## Which of the crystals of space group P6_3/mmc that contain oxygen reaches the wanted effective electron mass?

Which of 8 crystals of space group P6_3/mmc that contain oxygen has an effective electron mass of 0.260 mₑ, within 0.030 mₑ? We calculate the effective electron mass one candidate at a time with PBE in CP2K. A relaxation with PBEsol provides the crystal structures for these calculations. For each candidate, we already know the minimum direct gap from previous calculations. The table collects these values.

| candidate | minimum direct gap (eV) |
|---|---|
| SnO2 | 1.681 |
| SrTiO3 | 1.811 |
| GeO2 | 2.443 |
| SiO2 | 5.336 |
| Ba3CaNb2O9 | 3.230 |
| Mg4Ga2O7 | 2.712 |
| TiO2 | 3.330 |
| CO2 | 3.975 |

Earlier results for crystals of space group P6_3/mmc that contain oxygen suggest a rule of thumb. If the minimum direct gap is larger, the effective electron mass is mostly larger as well, and this steers the search.

First comes SrTiO3, with a result of 0.626 mₑ. Since the value is too high, we try SnO2, which has a smaller minimum direct gap (1.681 eV). It gives 0.261 mₑ. This crystal meets the target of 0.260 mₑ, so the search ends after two runs.